**The volume per atom of La2SO2 (P-3m1) as a function of biaxial strain in the (0001) plane**

The question here concerns La2SO2 (P-3m1): for what biaxial strain in the (0001) plane is its volume per atom equal to 19.81 Å³, within 0.03 Å³? I address it with r2SCAN, as implemented in VASP. Calculations are available only at the following settings: 0, +0.8, +1.6 and +2.4 %.

A first calculation at +1.6 % yields 20.16 Å³. The value so far is too high. Since stretching a crystal usually gives it more volume, I move to +0.8 %, which gives 19.98 Å³.

On a linear estimate from the last two runs, the target lies at about +0.04 %. The next run was therefore at 0 %, which is as close as the settings allow, and it gives 19.80 Å³. This lies within the tolerance of the target, so I end the search here, after three runs.